Screening crystals of space group R3m that contain nitrogen by their band gap

The target is a band gap of 0.98 eV, with a tolerance of 0.20 eV. There are 11 crystals of space group R3m that contain nitrogen to choose from. We calculate them one at a time, with AM05 in Quantum ESPRESSO. The structures used here were not relaxed with the same method. They were relaxed beforehand with r2SCAN.

Each candidate has a known mean atomic mass. The following table lists them.

```
candidate   mean atomic mass (u)
Sc2AlGa2N5                  32.6
AgCNO                       37.5
AlGa4As3N2                  55.9
YSc2Ga2N5                   38.8
LiCNO                       12.2
Sc2GaIn2N5                  45.9
Sc2AlIn2N5                  41.7
Ti3Mo2C2N3                  40.2
AlGa4Sb3N2                  69.9
Sc2Ga2InN5                  41.4
NaCNO                       16.3
```

Here is a useful pattern from earlier results. Among crystals of space group R3m that contain nitrogen, the band gap is mostly smaller when the mean atomic mass is higher. This guides the search.

First we calculate LiCNO. The result is 4.84 eV.

The result is above what we want. We turn to Sc2AlIn2N5, which has a higher mean atomic mass of 41.7 u. Its calculation gives 0.92 eV.

This is the crystal we were looking for. The search stops here.